The density of Au8Sn (I4/mmm) should come to 17.51 g/cm³, within 0.40 g/cm³. The share of Au replaced by Ag that achieves this is sought with HSE06 in the unnamed code. At 0, 25, 50, 87.5 and 100 % a run is possible, and at no other setting.

At 25 %, the first result is 15.44 g/cm³.

The value falls short of the target. To find the direction, a second run is made at 0 %. Result: 17.24 g/cm³.

That is within the tolerance of the target, so the search ends.